The density of Ga3In2As5 (Imm2) is to be brought to 5.298 g/cm³, within 0.010 g/cm³, by adjusting the biaxial strain in the (001) plane. Each run is a WC calculation in SIESTA 5.4.2. Only the settings 0, +1, +2 and +3 % may be used for the runs.

The initial run is made at +3 % and gives 5.175 g/cm³. The search has so far produced a value that is too low. Because stretching a crystal usually lowers its density, it proceeds to +1 %, where the result is 5.269 g/cm³. From the last two runs, a linear estimate puts the target at about +0.4 %. At 0 %, the nearest setting to this, the result is 5.320 g/cm³. Settings 0 % and +1 %, which are neighbours, give results either side of 5.298 g/cm³, and neither lies within the tolerance, so no setting is found. The closest result is that of 0 %, namely 5.320 g/cm³. A straight-line estimate puts the target at about +0.4 %.